# Films that contain niobium: selection by electron affinity

Among 11 films that contain niobium, a crystal with an electron affinity of 4.665 eV, to within 0.100 eV, was sought. Candidates were calculated one after another with PBEsol, using Quantum ESPRESSO 7.5.

The following table records the band gap of the candidates, taken from calculations made earlier.

```
candidate	crystal structure	film	band gap (eV)
Nb2O5(100)	C2/m	12.9 Å	1.2
ScNbO4(100)	Pmn2_1	10.2 Å	2.5
NbMnO4(100)	I-4m2	3.9 Å	1.0
NbGaO4(100)	I-4m2	5.7 Å	2.0
Na2TaNbO6(11-20)	R-3	5.5 Å	3.5
MgTaNbO6(100)	P-42_1m	9.5 Å	2.9
TaNbO5(010)	P2_1/m	9.6 Å	2.1
LiNbO3(0001)	R-3	9.5 Å	4.1
Li2NbSbO6(11-20)	R-3	7.7 Å	2.1
NbSiC2(10-10)	P6_3mc	5.5 Å	0.2
Nb2SeCO2(100)	P2_1	16.3 Å	0.6
```

Earlier results for films that contain niobium showed that those with a larger band gap mostly had a smaller electron affinity, and this guided the choice of candidates. For Na2TaNbO6(11-20), the first candidate, the calculated electron affinity was 2.562 eV. The value lay below the target, so the search moved to a smaller band gap. For Nb2O5(100), with 1.2 eV, the calculation gave 4.605 eV. This result identified the crystal that had been sought, after two runs.